The goal is an in-plane stress of 1.9 GPa for YCuO2 (P6_3/mmc), within 0.2 GPa. We vary the biaxial strain in the (0001) plane and calculate each setting with r2SCAN+rVV10 in the unnamed plane-wave code. The workflow accepts only -1, -0.5, +0.5 and +1 % as settings, so the answer has to come from this list.

Our first run uses −1 % and returns −2.1 GPa. The current value is too low. Physics tells us that more stretching needs more tensile stress. On that basis we pick +0.5 % next and get 1.0 GPa.

A straight line through the last two runs reaches the target at about +0.94 %. The nearest available setting is +1 %, which gives 2.0 GPa. That is within the tolerance, so no further runs are needed.